The question now is which of 15 crystals that contain scandium has an effective hole mass of 1.164 mₑ, to within 0.050 mₑ. I calculate the effective hole mass with r2SCAN in the unnamed code, one candidate at a time. From earlier calculations I already know the minimum direct gap of each candidate:

| candidate | minimum direct gap (eV) |
|---|---|
| KScTi2O6 (Fm-3m) | 1.5 |
| YSc3InN5 (I4mm) | 0.6 |
| YScAl2N4 (P4/mmm) | 0.8 |
| YSc2N3 (Immm) | 0.9 |
| Sc2ZnO4 (spinel) | 3.7 |
| YSc4N5 (I4/m) | 1.0 |
| ScIn5N6 (P31m) | 1.0 |
| KScHf2O6 (P4/mmm) | 2.4 |
| Sc3BN4 (Cmc2_1) | 1.7 |
| YSc2Ga2N5 (R3m) | 1.8 |
| LuScAl2O6 (I-42m) | 3.5 |
| YSc2In2N5 (R3m) | 2.1 |
| Sc4AlN5 (I4/mmm) | 0.5 |
| ScGaSi2O7 (C2) | 4.9 |
| ScAl2InO6 (P-3m1) | 3.8 |

Within crystals that contain scandium, earlier results point to a trend: the minimum direct gap and the effective hole mass mostly increase together. I choose the next candidate with this in mind. For YSc4N5, the first candidate, I find 0.361 mₑ. The value falls short, so I look for a larger minimum direct gap and pick LuScAl2O6, at 3.5 eV. Its result is 1.189 mₑ. This is near enough to 1.164 mₑ, and I take this crystal as the one sought.